The question is which of 13 crystals that contain cadmium has a volume per atom within 0.700 Å³ of 24.132 Å³. PBE calculations in SIESTA are done for one candidate at a time.

Each candidate is listed below with its known mean atomic mass.

```
candidate             mean atomic mass (u)
Zn5CdS6 (P31m)                          53
Cd3Pt3Pb2 (Pmm2)                       167
LiY3Cd2Pd2 (R-3m)                       89
Mg2Cd3O5 (R3m)                          47
Sr2GaCdBi4 (I-4m2)                     149
CdHgTeSe (Pmm2)                        130
CdHg3Se2S2 (P3m1)                      117
LiCdP (half-Heusler)                    50
Mg3ZnCdO5 (P2/m)                        33
Cd4Te2SeS (R3m)                        102
Cd3Pt3Sn2 (Pmm2)                       145
Mg3CdF8 (Pmmm)                          28
Sc2CdO4 (spinel)                        38
```

For crystals that contain cadmium, earlier results indicate that the volume per atom is mostly larger when the mean atomic mass is higher. This rule guided the next choice.

1. For the first candidate, Mg3CdF8, the result is 12.848 Å³.
2. The value is under the target. Next is CdHg3Se2S2, whose mean atomic mass is higher, at 117 u. The result is 27.783 Å³.
3. A straight line through the last two results puts the target at a mean atomic mass of about 95 u. Of the crystals left, LiY3Cd2Pd2 comes nearest, at 89 u, and gives 23.940 Å³.

The search ends here, as this crystal fits the target. In total, three runs were made.